Share of Al replaced by In and the lattice parameter a of Al3Ni (R-3m)

At which share of Al replaced by In does the lattice parameter a of Al3Ni (R-3m) reach 4.94 Å, within 0.04 Å? Calculations with vdW-DF-cx in SIESTA answer this question. Calculations can only be run at 0, 33.3, 50, 83.3 and 100 %.

At 100 %, the first run gives 5.78 Å. Because the opening run already used the outermost setting and came out too high, the search could move in one direction only. The next run used 83.3 %, with the result 5.64 Å. The last step went the right way but not far enough, so the next run is at 50 %, further on. It gives 5.37 Å.

At 33.3 %, beyond the last setting in the same direction, the result is 5.21 Å. Drawing a straight line through the last two results puts the target near 5 %, so the next run is at 0 %. It gives 4.94 Å. With this, the search is complete after five runs.